## Screening crystals of space group Imm2 by minimum direct gap

We search 14 crystals of space group Imm2 for a minimum direct gap of 1.02 eV, within 0.07 eV, using PBE calculations in CP2K, one candidate after another. From earlier calculations, the mean nearest-neighbour distance is already known for each candidate:

```
candidate    mean nearest-neighbour distance (Å)
Al2GaP3                                   2.3841
YScAlN3                                   2.1700
Al2Ga3As3P2                               2.4196
Sr6SiGeO2                                 2.6992
B7As2P3N2                                 1.8713
Zr2Si3O10                                 1.7013
AlGa2P3                                   2.3838
YScInN3                                   2.3119
Si7Sn3                                    2.4499
ScAlInN3                                  2.1410
Ga2InP3                                   2.4169
YScGaN3                                   2.2168
GaIn2P3                                   2.4601
ScAlInAs3                                 2.5827
```

In earlier results for crystals of space group Imm2, crystals with a larger mean nearest-neighbour distance mostly show a smaller minimum direct gap. That is the rule used here to select candidates.

1. Starting with ScAlInN3, the result is 1.81 eV.
2. Too high. A larger mean nearest-neighbour distance is needed, so YScInN3 (2.3119 Å) is next, giving 1.51 eV.
3. Next, a linear estimate from the last two results gives a mean nearest-neighbour distance of about 2.5910 Å, so ScAlInAs3 (2.5827 Å) is calculated. It gives 1.03 eV.

Since the result lies within the tolerance, the search is over and this crystal is the one sought.